Which of 10 films with (11-20) faces has an ionisation energy of 4.975 eV, to within 0.040 eV? To answer this, the ionisation energy is calculated for individual candidates in turn, using PBE+D3(BJ) in CP2K 2026.2. The crystal structures used here had previously been relaxed with PBEsol.

Values of the band gap from earlier calculations are available for all candidates and are tabulated below.

```
candidate	crystal structure	film	band gap (eV)
Hg2TeSe(11-20)	P3m1	6.7 Å	1.259
CuCl(11-20)	wurtzite	3.7 Å	1.687
AlBN2(11-20)	P3m1	8.6 Å	2.680
AlBiO3(11-20)	R-3	7.6 Å	2.530
CdZnS2(11-20)	R3m	3.9 Å	2.443
In2SbAs(11-20)	P3m1	6.7 Å	0.719
CuAgBr2(11-20)	R3m	8.1 Å	1.013
Cd5TeSeS3(11-20)	R3m	4.2 Å	2.163
Mg2AsI(11-20)	R3m	6.6 Å	1.468
NaLiCl2(11-20)	R-3m	5.6 Å	4.282
```

Among films with (11-20) faces, a larger band gap has in earlier results mostly gone with a higher ionisation energy. The choice of candidates is guided accordingly. A first calculation, for CuAgBr2(11-20), gives 5.278 eV. The result lies above the target, so In2SbAs(11-20) is taken next because of its smaller band gap of 0.719 eV. It gives 4.976 eV. The search concludes with In2SbAs(11-20), whose value of 4.976 eV is within tolerance of the target of 4.975 eV.